## Screening crystals that contain hafnium by maximum zone-centre phonon frequency without LO shift

Goal of this workflow: among 12 crystals that contain hafnium, find one whose maximum zone-centre phonon frequency without LO shift is within 20.00 cm⁻¹ of 451.37 cm⁻¹. The candidates are calculated one at a time in CP2K at the PBEsol level.

Earlier calculations give the volume per atom of all candidates, collected in the following table.

\begin{tabular}{lrr}
\hline
candidate & structure & volume per atom (Å³) \\
\hline
HfIn3N4 & Pm-3m & 12.833 \\
HfNi2 & cubic Laves & 13.317 \\
ZrHfSe2O2 & Pmm2 & 19.597 \\
HfSnTe4 & Imma & 32.249 \\
HfZnCu2Se4 & I-4 & 22.740 \\
HfSiSe & P4/nmm & 17.758 \\
HfTiSiGe & Pmmm & 16.498 \\
ZrHfSe4 & P-4m2 & 23.307 \\
HfNiSi & half-Heusler & 15.663 \\
HfNbIr2O8 & C2/m & 11.283 \\
Hf2Ag & I4/mmm & 20.013 \\
ZrHf2SnO8 & I-42m & 11.149 \\
\hline
\end{tabular}

The search draws on a trend seen in earlier results for crystals that contain hafnium: a larger volume per atom mostly comes with a lower maximum zone-centre phonon frequency without LO shift. Our first calculation is for HfTiSiGe, with a result of 313.84 cm⁻¹. The result is below the target. Next is HfIn3N4, whose volume per atom is smaller at 12.833 Å³, and it comes out at 463.90 cm⁻¹. The result lies within the tolerance, which makes this crystal the answer.